Searching crystals of space group C2/m for a target maximum zone-centre phonon frequency without LO shift

Which of 9 crystals of space group C2/m has a maximum zone-centre phonon frequency without LO shift of 158.5 cm⁻¹, within 20.0 cm⁻¹? The maximum zone-centre phonon frequency without LO shift is calculated for one candidate at a time. The calculations use PET-MAD-S 1.6 in UPET 0.3.1. No calculation is needed for the mean atomic mass. It is known for every candidate, as listed.

| candidate | mean atomic mass (u) |
|---|---|
| NaAg4Cl5 | 63.17 |
| AlGaSe3 | 66.72 |
| Zn2Pb3Te4Se | 134.17 |
| TaAl6W | 65.84 |
| Hg8Te4Se3S | 149.01 |
| Cu5AuSn6 | 102.25 |
| Ti2NbN3 | 38.44 |
| Hf3Ti2NbC6 | 66.35 |
| Ti3CN2 | 30.60 |

For crystals of space group C2/m, earlier results link two properties. When the mean atomic mass is higher, the maximum zone-centre phonon frequency without LO shift is mostly lower. The search follows this trend. TaAl6W is calculated first. The result is 381.6 cm⁻¹. Too high. The next candidate needs a higher mean atomic mass. That is Cu5AuSn6, at 102.25 u. Its result is 219.8 cm⁻¹. The result is above the target. A crystal with a higher mean atomic mass is needed. Zn2Pb3Te4Se has a mean atomic mass of 134.17 u, and it gives 210.8 cm⁻¹. The value is too high. The next crystal, Hg8Te4Se3S, has a higher mean atomic mass: 149.01 u. It gives 162.6 cm⁻¹. This crystal meets the target of 158.5 cm⁻¹. The search is complete.